Screening crystals that contain magnesium by density

Target: a density of 7.442 g/cm³, within 0.200 g/cm³. The candidates are 11 crystals that contain magnesium. We run r2SCAN calculations in the unnamed plane-wave code, one crystal after another. We list the mean atomic mass of each candidate, which is already known.

| candidate | structure | mean atomic mass (u) |
|---|---|---|
| Mg2AlAgSe4 | I-42m | 62.42 |
| MgTa2SiO8 | P2 | 45.19 |
| Mg3ZrSn2O9 | P-3m1 | 36.37 |
| MgSn2Bi2 | R-3m | 135.94 |
| KMg2InS4 | I-42m | 41.35 |
| Mg5Zn2O7 | C2/m | 26.02 |
| Mg3ZnIn2 | P-62m | 61.32 |
| MgZnHgTe3 | Imm2 | 112.18 |
| CaMgO4 | P2_1/c | 21.40 |
| Mg2AlTl | F-43m | 69.99 |
| Mg4SiSnO8 | F-43m | 26.57 |

For crystals that contain magnesium, earlier results link mean atomic mass and density. A higher mean atomic mass usually means a higher density. The choice follows that link.

1. For Mg3ZrSn2O9, the first candidate, we get 4.517 g/cm³.
2. This is too low. So we pick a crystal with a higher mean atomic mass: MgZnHgTe3, at 112.18 u. It gives 5.727 g/cm³.
3. Since the value is too low, we look for a higher mean atomic mass. MgSn2Bi2 has 135.94 u. It gives 7.494 g/cm³.

This is the crystal the search was after. It took three runs to find it.